The biaxial strain in the (001) plane at which the mean nearest-neighbour distance of HfTi2NbO8 (Pmmm) reaches 1.96 Å, within 0.01 Å, is sought here by calculations with PBEsol in VASP 6.6.1. The settings considered here are restricted to -3.6, -2.4, -1.2 and 0 %.

The search is begun at 0 %, where 2.00 Å is found.

It is known that stretching a crystal usually moves its atoms apart. With the current value too high, the calculation was therefore repeated at -1.2 %, which yielded 1.98 Å.

A straight line through the last two runs reaches the target at about -2.4 %. The nearest available setting, -2.4 %, gives 1.96 Å.

With this value, the target of 1.96 Å is met within the tolerance, so the search was ended after three runs.

For reference, the runs discussed above are collected in the table below in the sequence in which they were carried out.

\begin{tabular}{lr}
\hline
strain (\%) & mean nearest-neighbour distance (Å) \\
\hline
0 & 2.00 \\
-1.2 & 1.98 \\
-2.4 & 1.96 \\
\hline
\end{tabular}